**A survey of crystals of space group Amm2 that contain oxygen in search of a wanted density**

We want to find, among 12 crystals of space group Amm2 that contain oxygen, one whose density is 3.93 g/cm³ to within 0.10 g/cm³. Each candidate is calculated in turn with rigid-ion Morse in LAMMPS 22 Jul 2025.

Below we list the mean atomic mass of all candidates, which is already known.

```
candidate    mean atomic mass (u)
Ba3SrSn2O8                     62
SrCaZr2O6                      41
MgZnGe4O10                     34
ZrTiAl4O10                     25
Mg3Zn5O8                       33
MgZr4ZnO10                     38
Ba3SrZr2O8                     58
ZnSiO3                         28
Ba3ZrTiSnO9                    54
BaCaZr2O6                      46
Mg3ZnO4                        25
MgZnO2                         30
```

The choice is guided by a trend seen in earlier results for crystals of space group Amm2 that contain oxygen: a higher mean atomic mass mostly comes with a higher density.

The first candidate is Ba3ZrTiSnO9, and its density comes out as 6.50 g/cm³. This is too high, so we turn to a crystal with a lower mean atomic mass: ZrTiAl4O10, with 25 u. It gives 3.95 g/cm³. That settles the search: this crystal is the one that was looked for.